# Selecting from crystals that contain molybdenum by formation energy

The task is to find, among 11 crystals that contain molybdenum, a crystal with a formation energy of 0.046 eV/atom, within 0.010 eV/atom. Each candidate is calculated in turn with PET-OMat-S in UPET.

Earlier work has given us the mean nearest-neighbour distance for all candidates, shown in the following table.

```
candidate	structure	mean nearest-neighbour distance (Å)
NbCrMo	Imma	2.6648
TiAl5WMo	P4/mmm	2.7225
CoPtMo6	Pm-3	2.4942
V2Mo8Si3Ge3	C2	2.5333
TaAgIrMo	Pmm2	2.8028
MnMoN	P2/c	2.0027
AlIrMo2	P4/mmm	2.7622
GaMo3	Pm-3n	2.5523
Co4CuIrWMo	Pm	2.5297
ZrTiMoC	P-6m2	2.3699
ZrMoC2	P-6m2	2.2209
```

For crystals that contain molybdenum, earlier results suggest a simple guide: a larger mean nearest-neighbour distance usually comes with a higher formation energy.

First up is ZrMoC2. Its formation energy is -0.472 eV/atom. We need to go up, so we try a larger mean nearest-neighbour distance: TaAgIrMo at 2.8028 Å, which gives 0.051 eV/atom. That matches the target of 0.046 eV/atom, so this is the crystal we were looking for, found after two runs.